**Searching crystals that contain oxygen for a target minimum direct gap**

The task is to find, among 12 crystals that contain oxygen, one with a minimum direct gap of 2.650 eV ± 0.100 eV. Candidates are calculated one by one with PBEsol in the unnamed code.

The candidates and their formation energies from earlier calculations are listed in the table.

| candidate | structure | formation energy (eV/atom) |
|---|---|---|
| InGaZnO4 | Imma | -1.682 |
| ZrHf2GeO8 | Amm2 | -2.959 |
| ZrSnO3 | R3m | -2.525 |
| ScAlBi2O6 | R3 | -2.141 |
| LaBiTe2O | P4/nmm | -1.560 |
| HfWO5 | I4mm | -2.587 |
| Ba2InPO6 | P4/mmm | -2.184 |
| CaTiO3 | R-3 | -3.207 |
| HfO2 | I4_1/amd | -3.526 |
| SrZnTeO | Cmcm | -1.384 |
| ScInO3 | R3c | -2.593 |
| InGaZnO4 | R3m | -1.704 |

Among crystals that contain oxygen, those with a higher formation energy mostly have a smaller minimum direct gap. Earlier results show this. The search uses it.

The first candidate is Ba2InPO6. Its minimum direct gap comes out at 1.383 eV.

The result is below the target, so a crystal with a lower formation energy comes next. This is ZrHf2GeO8, with -2.959 eV/atom. Its result is 2.666 eV.

Its value meets the target of 2.650 eV. This is the crystal that was looked for.